Calculations with SevenNet-l3i5 in SevenNet 0.13.0 were used to find which of 11 crystals that contain silicon has a transverse speed of sound of 3.59 km/s, within 0.08 km/s. We calculated one candidate at a time. The mean nearest-neighbour distance of each candidate is known from earlier calculations and is listed below.

| candidate | mean nearest-neighbour distance (Å) |
|---|---|
| Co2Ni2SiGe3 (Pm) | 2.327 |
| Cd4SiGe3As4P4 (P1) | 2.422 |
| CoW3Si6Ge2 (C2/m) | 2.577 |
| YAlSi2O7 (C2) | 1.714 |
| CdSiSb2 (I-42d) | 2.678 |
| CoNi2AuSi4 (Pm) | 2.302 |
| Hf3Si3N8 (R3) | 1.815 |
| Hf2SiGe3N8 (Cm) | 1.962 |
| ZrW2Si2 (I4/mmm) | 2.570 |
| ZrHfSiGeO8 (I-4m2) | 1.776 |
| TiSi2GeN4O2 (P1) | 1.711 |

The search is guided by a trend seen in earlier results for crystals that contain silicon. In these, a larger mean nearest-neighbour distance is mostly accompanied by a lower transverse speed of sound. The first calculation, for YAlSi2O7, gave 4.27 km/s. Since the value was above the target, we chose a crystal with a larger mean nearest-neighbour distance. The choice was Hf2SiGe3N8, at 1.962 Å, which gave 3.03 km/s. Drawing a straight line through the last two results gives a mean nearest-neighbour distance of about 1.850 Å for the target. We chose Hf3Si3N8, at 1.815 Å, and obtained 3.05 km/s. Since the value was below the target, we chose a crystal with a smaller mean nearest-neighbour distance. The choice was ZrHfSiGeO8, at 1.776 Å, which gave 3.82 km/s. After four runs, no candidate met the search criterion. The values obtained, together with the selection rule, place the mean nearest-neighbour distance of the sought crystal between 1.776 Å and 1.815 Å. No remaining untested crystal has a mean nearest-neighbour distance in that range. The nearest value, 3.82 km/s, was obtained for ZrHfSiGeO8.